The aim of this part of the work was to locate the strain along [001] under uniaxial stress for which the maximum zone-centre phonon frequency without LO shift of AlRu (CsCl type) equals 310.7 cm⁻¹ within a tolerance of 0.2 cm⁻¹. The calculations were carried out with PBE in Quantum ESPRESSO. Since runs are possible only at -2.4, -1.2, 0, +1.2 and +2.4 %, the answer is restricted to these values.

The search started from -2.4 %, which gives a value of 318.1 cm⁻¹. With the first run at the edge of the range giving too high a value, the search could continue in one direction only, and the run at -1.2 % then gave 314.6 cm⁻¹. The straight line defined by the last two results crosses the target at approximately +0.1 %, so the next run was made at 0 %, the nearest available setting. It yields 310.6 cm⁻¹. This value lies within the tolerance, so the search was complete after three runs.